# Finding the biaxial strain in the (001) plane that gives GeC (zinc blende) a chosen in-plane stress

For GeC (zinc blende), the question is which biaxial strain in the (001) plane gives an in-plane stress of -6.4 GPa, with a tolerance of 0.6 GPa. The runs use GFN1-xTB in tblite 0.8.0. Calculations are available only at -2, -1, +1 and +2 %.

The search begins at -1 %, which gives -3.0 GPa.

The value found up to this point is too high. More stretching needs more tensile stress, so the search moves to -2 %, where the result is -6.1 GPa.

This meets the target of -6.4 GPa within the tolerance, which ends the search.